The task is to find a crystal with a maximum zone-centre phonon frequency without LO shift of 671.73 cm⁻¹, within 10.00 cm⁻¹. There are 13 crystals of space group Cmmm that contain oxygen to choose from. We calculate them one by one with PET-OMat-S in UPET.

For each candidate, earlier calculations provide the mean nearest-neighbour distance. The following table collects them.

| candidate | mean nearest-neighbour distance (Å) |
|---|---|
| ZrSi3O8 | 1.825 |
| TaV4FeO12 | 1.938 |
| TaIr3O8 | 2.002 |
| W2SO9 | 1.789 |
| GeSnO4 | 1.953 |
| W3MoO12 | 1.920 |
| SrCu2O3 | 2.028 |
| MoSe2O9 | 1.832 |
| MoTe2O9 | 1.915 |
| VMnO4 | 1.934 |
| TiTa2NbO8 | 2.027 |
| TaNbO4 | 2.036 |
| Ta2VO6 | 1.981 |

We choose the next candidate with a rule from earlier results. For crystals of space group Cmmm that contain oxygen, the maximum zone-centre phonon frequency without LO shift is mostly lower when the mean nearest-neighbour distance is larger.

The search begins with MoSe2O9, which gives 760.85 cm⁻¹. The result is too high. A crystal with a larger mean nearest-neighbour distance should help. We choose W3MoO12, at 1.920 Å, and get 975.34 cm⁻¹. Against the rule of thumb, W3MoO12 takes us away from the target. The mean nearest-neighbour distance is not the only factor. The search continues. Since the value is too high, I move to TaNbO4, whose mean nearest-neighbour distance is larger at 2.036 Å. The result is 664.21 cm⁻¹. This crystal meets the target of 671.73 cm⁻¹. The search ends after three runs.